Here we search for the pressure that gives Sc (hcp) a volume per atom of 24.3 Å³, within 0.1 Å³, using r2SCAN in VASP 6.6.1. The choice is limited to 0, 1.5, 3 and 4.5 GPa, the only settings at which runs can be made.

At 0 GPa, the first result is 25.0 Å³. The current value is too high. Since pressure lowers the volume per atom, we choose 3 GPa, and the result is 23.7 Å³. A linear estimate from the last two runs points to about 1.6 GPa, so we run at 1.5 GPa, the closest setting, and get 24.3 Å³. This is within the tolerance, so the search stops here.

The following table summarises each run in the order of calculation.

| pressure (GPa) | volume per atom (Å³) |
|---|---|
| 0 | 25.0 |
| 3 | 23.7 |
| 1.5 | 24.3 |